TaC (rock salt): the biaxial strain in the (110) plane required for a specified density

The aim was to find the biaxial strain in the (110) plane at which the density of TaC (rock salt) reached 14.501 g/cm³ within 0.020 g/cm³. This was determined from PBEsol calculations in the unnamed plane-wave code. The grid of settings comprised 0, +0.75, +1.5 and +2.25 % only.

The initial setting was 0 %, giving 14.642 g/cm³.

The value obtained so far was too high. Since stretching a crystal usually lowers its density, the next run used +0.75 %, which gave 14.502 g/cm³. The result met the target of 14.501 g/cm³ within the tolerance, so no further runs were made.